At which biaxial strain in the (0001) plane does AlIn3As4 (R3m) have a volume per atom of 27.32 Å³? A deviation of up to 0.06 Å³ is accepted. The search uses PBEsol calculations run in SIESTA. Only the settings -1.5, -0.75, 0, +0.75 and +1.5 % are available for runs.

Run 1: +0.75 %. Result: 27.57 Å³.
The last result was too high. It follows from physics that stretching a crystal usually gives it more volume. The search accordingly proceeds to -0.75 %. The run gives 26.99 Å³.
By a straight line through the last two points, the target lies near +0.10 %. 0 % is the nearest setting available. It yields 27.28 Å³.
This matches the target of 27.32 Å³ closely enough. The search ends.